### Finding the biaxial strain in the (100) plane at which SnSiO4 (P2_1) reaches a target volume per atom

The task is to tune the biaxial strain in the (100) plane for SnSiO4 (P2_1) until its volume per atom is 17.59 Å³, give or take 0.03 Å³. Each run is a PET-MAD-S 1.6 calculation in UPET. The available settings are -2, -1, 0, +1 and +2 %. No other values can be run.

We start at 0 %. The result is 17.98 Å³.

We try -1 % next, because the value is too high and stretching a crystal usually gives it more volume. The run gives 17.69 Å³.

Right direction, too short a step. Next run: -2 %. Result: 17.53 Å³.

We stop here with no setting found. The results for -2 % and -1 % lie on either side of 17.59 Å³, and no setting lies between them. Both miss the tolerance. The closest result is 17.53 Å³, from -2 %. The target would be reached at about -1.6 % on a straight line.